### Screening crystals that contain oxygen for a target density

The aim of this search is to find which of 11 crystals that contain oxygen has a density of 8.858 g/cm³, within 0.200 g/cm³. The density is calculated for one candidate at a time with vdW-DF-cx in SIESTA.

Each candidate's mean atomic mass, known beforehand, is given in the following table.

| candidate | structure | mean atomic mass (u) |
|---|---|---|
| ScAgO2 | P6_3/mmc | 46.21 |
| ZrHfO4 | Cmmm | 55.62 |
| TiIn3O6 | R3 | 48.83 |
| Si2SnO6 | C222 | 30.10 |
| HfSiO4 | Pmma | 45.10 |
| BaSrHfTiO6 | Pmmm | 54.73 |
| AlAgO2 | P4/mmm | 41.71 |
| MgZn2Ge3O6 | P3m1 | 39.08 |
| SnPbO3 | P4mm | 74.78 |
| Pt4Se3SO4 | P3m1 | 92.77 |
| ScBO3 | R-3c | 20.75 |

For crystals that contain oxygen, a higher mean atomic mass has mostly been accompanied by a higher density in earlier results. This relation is used to direct the search.

The first candidate is MgZn2Ge3O6, whose density comes out as 4.552 g/cm³. Because the result is too low, a candidate with a higher mean atomic mass followed, namely SnPbO3 with 74.78 u. The calculated value is 8.732 g/cm³. This identifies the crystal sought, and no further candidates need to be examined.